### On the strain along [001] under uniaxial stress required for a given band gap of KLaTi2O6 (Pmm2)

The aim is to find the strain along [001] under uniaxial stress at which the band gap of KLaTi2O6 (Pmm2) equals 2.18 eV, within a tolerance of 0.02 eV. The calculations use PBE in VASP 6.6.1. The set of settings at which calculations were possible is limited to -2.4, -1.2, 0, +1.2 and +2.4 %.

The first calculation, at 0 %, gives 2.13 eV. This value is too low. Since a single run does not indicate in which direction to proceed, a second calculation is made at -2.4 %, which yields 1.87 eV. The last step moved the value away from the target, so the next calculation is made on the other side, at +1.2 %. It gives 2.17 eV. This value meets the target of 2.18 eV within the tolerance, so no further runs are required.